Finding a crystal with the wanted minimum direct gap among crystals that contain aluminium

We search 12 crystals that contain aluminium for one with a minimum direct gap of 1.25 eV, within 0.10 eV, and calculate each candidate in turn with PBEsol in ABINIT. For each candidate, we already know the formation energy from previous calculations. The table collects these values.

```
candidate            formation energy (eV/atom)
VAlO4 (P-42_1m)                           -2.53
LaLuAl2O6 (I-42m)                         -3.35
Al4Sb2AsP (P3m1)                          -0.25
AlInO3 (I4/mcm)                           -2.19
Al2Ga2InP5 (Imm2)                         -0.42
Al3InSb2As2 (P-4m2)                       -0.20
AlGaCu2O4 (P-3m1)                         -1.74
TaAlO4 (Cmmm)                             -2.98
ZnAl4CdO8 (F-43m)                         -2.60
YScAl2O6 (Imm2)                           -3.35
YAl5N6 (P-3m1)                            -1.33
Al5Sb2P3 (R3m)                            -0.32
```

Earlier results for crystals that contain aluminium show that those with a higher formation energy mostly have a smaller minimum direct gap. We use this to guide the choice.

We start with AlGaCu2O4, which gives 2.09 eV.

The result is too high. Next comes YAl5N6, whose formation energy is higher at -1.33 eV/atom, and it yields 1.20 eV.

So this crystal is the one we look for, found after two runs.